We want the biaxial strain in the (001) plane that brings the density of CrW3O12 (Cm) to 5.91 g/cm³. A deviation of up to 0.02 g/cm³ is accepted. The runs use PBEsol, in VASP 6.6.1. Bear in mind that the runs are limited to 0, +1, +2 and +3 %.

We start at 0 %. The result is 6.06 g/cm³. So far the value is too high. Since stretching a crystal usually lowers its density, the search moves to +1 %. The result is 6.01 g/cm³. On a straight line through the last two results, the target lies at about +3.0 %. At +3 %, the nearest available setting, we get 5.86 g/cm³. Fit a straight line to the last two points. It meets the target at about +2.3 %. So the next run is at +2 %, the nearest setting, and gives 5.94 g/cm³. Settings +2 % and +3 % sit next to each other. Their results lie either side of 5.91 g/cm³. Neither falls within the tolerance. The best available is +2 %, at 5.94 g/cm³. Drawing a line between the two results gives about +2.4 %.